### Choosing the biaxial strain in the (001) plane for a wanted effective electron mass of In2SeS (Pmn2_1)

Aim: find the biaxial strain in the (001) plane at which In2SeS (Pmn2_1) has an effective electron mass of 0.317 mₑ, within 0.004 mₑ, using r2SCAN in VASP. The only available settings are -1.6, -0.8, 0, +0.8 and +1.6 %.

A first run at +1.6 % yields 0.421 mₑ. Because the first run already sits at the end of the available range and its result is too high, the search continues on the one remaining side with 0 %, which yields 0.326 mₑ. The step helped but was too small, so -0.8 % is tried next and gives 0.306 mₑ. Between the neighbouring settings -0.8 % and 0 % the result crosses the target 0.317 mₑ, yet both miss the tolerance. 0 % is the closest, at 0.326 mₑ, and a straight line between the two results meets the target at roughly -0.36 %.